This section searches 13 crystals of space group Pnma for a volume per atom of 10.68 Å³ within 0.20 Å³. Each candidate is calculated in turn with PBEsol in the unnamed plane-wave code.

The table below lists the known mean atomic mass of every candidate.

| candidate | mean atomic mass (u) |
|---|---|
| Rh2Si | 78.0 |
| NiGe | 65.7 |
| WGe2 | 109.7 |
| RhGe | 87.8 |
| Ru2Si | 76.7 |
| CoAs | 66.9 |
| TiB | 29.3 |
| AlO2 | 19.7 |
| InPd2 | 109.2 |
| WP | 107.4 |
| Bi2S3 | 102.8 |
| HfSi | 103.3 |
| Al3Ni | 34.9 |

The choice follows a trend from earlier results for crystals of space group Pnma: where the mean atomic mass is higher, the volume per atom is mostly larger as well.

Our first calculation, for NiGe, gives a volume per atom of 13.11 Å³. The value exceeds the target, so we move to Al3Ni, whose mean atomic mass of 34.9 u is lower. It gives 14.36 Å³. With Al3Ni, the search moves away from the target instead of toward it, so the mean atomic mass is not the only factor. We continue with AlO2, whose mean atomic mass is lower at 19.7 u, because the last result is too high. This yields 10.62 Å³. This crystal meets the target of 10.68 Å³, and the search stops.